### Finding the biaxial strain in the (001) plane that gives GeC (zinc blende) a chosen mean nearest-neighbour distance

For GeC (zinc blende), I searched for the biaxial strain in the (001) plane that gives a mean nearest-neighbour distance of 1.995 Å within 0.002 Å, using calculations with LDA in SIESTA. I could only run the calculations at 0, +1, +2 and +3 %.

My first run, at +3 %, gave 2.000 Å. The value so far was too high. Since stretching a crystal usually moves its atoms apart, I moved to +1 %, which gave 1.983 Å. Using the last two runs for a linear estimate, I expected the target at roughly +2.4 %. At +2 %, the closest setting I had, the result was 1.992 Å. I found no setting that works. The neighbouring settings +2 % and +3 % give results on either side of 1.995 Å, yet both are outside the tolerance. Of the two, +2 % comes closest with 1.992 Å, and a linear estimate puts the target at about +2.4 %.